Target: a formation energy of 0.6280 eV/atom, within 0.0900 eV/atom. Candidates: 12 crystals that contain molybdenum. Method: PBE in Quantum ESPRESSO, one calculation at a time.

We start from known values. Earlier calculations give the following mean nearest-neighbour distance for the candidates:

```json
[
  {"candidate": "W2MoSiC2", "structure": "Amm2", "mean nearest-neighbour distance (Å)": 2.2557},
  {"candidate": "NiMo2", "structure": "fluorite", "mean nearest-neighbour distance (Å)": 2.4891},
  {"candidate": "NbCoRuMo", "structure": "Pmmm", "mean nearest-neighbour distance (Å)": 2.6997},
  {"candidate": "MoO3", "structure": "ReO3 type", "mean nearest-neighbour distance (Å)": 1.9081},
  {"candidate": "VMoN2", "structure": "P-3m1", "mean nearest-neighbour distance (Å)": 2.0983},
  {"candidate": "Y6MoO12", "structure": "R-3", "mean nearest-neighbour distance (Å)": 2.1027},
  {"candidate": "AlAgPt2Mo12", "structure": "P2/m", "mean nearest-neighbour distance (Å)": 2.5468},
  {"candidate": "HfMo3O8", "structure": "Immm", "mean nearest-neighbour distance (Å)": 2.0279},
  {"candidate": "MnMoO4", "structure": "Cmmm", "mean nearest-neighbour distance (Å)": 1.9586},
  {"candidate": "HfMo2Si2", "structure": "I4/mmm", "mean nearest-neighbour distance (Å)": 2.5092},
  {"candidate": "Zr2Nb2MoC5", "structure": "R-3m", "mean nearest-neighbour distance (Å)": 2.2583},
  {"candidate": "Hf2MoN3", "structure": "P-3m1", "mean nearest-neighbour distance (Å)": 2.2222}
]
```

For crystals that contain molybdenum, a larger mean nearest-neighbour distance mostly goes with a higher formation energy. We use this to pick the next candidate.

1. The first candidate is MoO3. Its formation energy comes out at −1.8574 eV/atom.
2. The last result is too low. So a crystal with a larger mean nearest-neighbour distance is next: NiMo2, with 2.4891 Å. It gives 0.6906 eV/atom.

That is close enough to 0.6280 eV/atom. This crystal is the answer.